The question is which of 11 crystals of space group I4/mmm has a maximum zone-centre phonon frequency without LO shift within 10 cm⁻¹ of 421 cm⁻¹. BEEF-vdW calculations in VASP are done for one candidate at a time.

The following table gives the mean nearest-neighbour distance of every candidate. These values come from earlier calculations.

```
candidate   mean nearest-neighbour distance (Å)
Ti3Co4                                   2.5422
CuPt2                                    2.6899
Al4Co2AgRu                               2.5072
Sr2SiO4                                  2.0522
As2SeO2                                  2.3279
TaAl3                                    2.7271
Bi2SeO2                                  2.5525
Sb2SeO2                                  2.4717
Ca2SiO4                                  1.9637
P2SeO2                                   2.2198
Sr2PbO4                                  2.2273
```

The choice was guided by earlier results for crystals of space group I4/mmm, in which a larger mean nearest-neighbour distance mostly comes with a lower maximum zone-centre phonon frequency without LO shift.

Ti3Co4 is calculated first. Its maximum zone-centre phonon frequency without LO shift is 280 cm⁻¹. The value is under the target. Next is As2SeO2, whose mean nearest-neighbour distance is smaller, at 2.3279 Å. The result is 421 cm⁻¹. This is the crystal being searched for, and the search ends after two runs.